Calculations with PET-OMAD-S in UPET 0.3.1, done one candidate at a time, are used to find which of 14 crystals of space group P6_3/mmc has an elastic constant C11 of 112 GPa within 5 GPa. Known values of the mean nearest-neighbour distance from earlier calculations are collected for all candidates here.

| candidate | mean nearest-neighbour distance (Å) |
|---|---|
| BaHgAs | 3.049 |
| Sn2CS | 2.532 |
| Rb3As | 3.492 |
| KNa2 | 3.863 |
| Li3P | 2.458 |
| SrCuP | 2.614 |
| Mg2Sn | 2.959 |
| KSnP | 2.982 |
| AlInS3 | 2.418 |
| SrAl2Bi2 | 2.826 |
| Li3As | 2.532 |
| Na3P | 2.871 |
| K3P | 3.262 |
| Sc2Ge | 2.791 |

Within crystals of space group P6_3/mmc, earlier results link a larger mean nearest-neighbour distance to a lower elastic constant C11 in most cases, which guides the choice of candidates.

Starting with Na3P gives 48 GPa. Since the result falls short of the target, Li3P follows, its mean nearest-neighbour distance being smaller at 2.458 Å. The result is 99 GPa. With the result too low, AlInS3 is chosen for its smaller mean nearest-neighbour distance of 2.418 Å. It returns 115 GPa. This crystal matches the target of 112 GPa and is the one that was looked for. The search ends after three runs.